This search determines which of 9 crystals that contain ruthenium reaches a mean nearest-neighbour distance of 2.57 Å within 0.01 Å. The mean nearest-neighbour distance is obtained with r2SCAN+rVV10 in VASP 6.6.1, for one candidate per run. Each candidate is listed with its mean atomic mass, which does not need to be calculated.

```
candidate	mean atomic mass (u)
Ta3Ru (Cmcm)	160.98
TaRu (CsCl type)	141.01
IrRu3 (Pmm2)	123.86
NiPtRu2 (P-6m2)	113.98
AlRu2Mo (Heusler)	81.27
HfInIrRu (F-43m)	146.65
BaRu2As2 (I4/mmm)	97.86
Sr2HfRuO6 (P4/mmm)	55.08
CuRu2 (CdI2 type)	88.56
```

For crystals that contain ruthenium, earlier results indicate that mean atomic mass and mean nearest-neighbour distance mostly rise together: a higher mean atomic mass goes with a larger mean nearest-neighbour distance. This relation is used to select candidates.

1. Run 1, IrRu3: 2.65 Å.
2. Above target. Selecting a lower mean atomic mass: NiPtRu2, mean atomic mass 113.98 u, result 2.57 Å.

The value lies within the tolerance around the target of 2.57 Å, so this crystal is the one sought.